# Search among crystals that contain silicon for a given density

The task is to find, among 16 crystals that contain silicon, one with a density of 7.46 g/cm³ within 0.40 g/cm³. Candidates are calculated one by one with PBE in VASP.

The mean atomic mass of each candidate is already known:

| candidate | mean atomic mass (u) |
|---|---|
| Ca5Si3 (I4/mcm) | 36 |
| HfWSi4 (F222) | 79 |
| PtIrSi2 (Pmc2_1) | 111 |
| MgHgPtSi (P6_3mc) | 112 |
| Ta4SiC3 (Pm-3m) | 98 |
| YAlSi2O7 (C2/m) | 26 |
| Zr2Nb2Si3Ge (Pm) | 66 |
| Si10GeSn (Cm) | 39 |
| Si5GeP2N6 (Pm) | 26 |
| MnPtSi (half-Heusler) | 93 |
| NbSi4C5 (I-4m2) | 27 |
| Ta2NbVSi2 (P3m1) | 94 |
| Ge2SiN4 (P2_1/m) | 33 |
| Cd4SiSnO8 (P2/m) | 52 |
| SiSnC2 (P6_3mc) | 43 |
| Sc2TaNbRu4Si4 (Pm) | 73 |

Earlier results for crystals that contain silicon show that those with a higher mean atomic mass mostly have a higher density. This guides the choice among the candidates.

Starting with MgHgPtSi, the result is 10.17 g/cm³. Too high, so the search moves to a lower mean atomic mass. The choice is MnPtSi, with 93 u, which gives 9.43 g/cm³. Drawing a straight line through the last two results gives a mean atomic mass of about 42 u. SiSnC2, with 43 u, lies nearest and yields 5.31 g/cm³. By a linear estimate, the target lies at a mean atomic mass of about 69 u. The next candidate is Zr2Nb2Si3Ge, nearest at 66 u, with a result of 6.45 g/cm³. A straight line through the last two results puts the target at a mean atomic mass of about 86 u. Of the crystals left, HfWSi4 comes nearest (79 u) and gives 8.80 g/cm³. A linear estimate from the last two results points to a mean atomic mass of about 72 u. The closest remaining candidate is Sc2TaNbRu4Si4, at 73 u, which gives 7.91 g/cm³. No untried candidate has a mean atomic mass between 66 u and 73 u, the range in which the results and the search rule place the wanted crystal. The search therefore stops without a find. Of the crystals computed, Sc2TaNbRu4Si4 came closest, at 7.91 g/cm³.